Finding the strain along [0001] under uniaxial stress at which SmCuSn (P6_3mc) has the density we want

Which strain along [0001] under uniaxial stress brings the density of SmCuSn (P6_3mc) to 8.190 g/cm³? We accept anything within 0.006 g/cm³. To find out, we run PBEsol in VASP. The catch is that runs exist for 0, +1.2, +2.4 and +3.6 % and for nothing in between.

The search begins at +2.4 %, which gives 8.126 g/cm³. The value came out too low. What we know is that stretching a crystal usually lowers its density. So 0 % is the sensible next step. It gives 8.207 g/cm³. The target lies between the results at 0 % and +2.4 %. So we try +1.2 %, which is in between. It gives 8.177 g/cm³. So no available setting meets the target of 8.190 g/cm³. The neighbours 0 % and +1.2 % bracket it. Both results miss the tolerance. The nearer one is +1.2 %, giving 8.177 g/cm³. A linear estimate puts the target at about +0.7 %.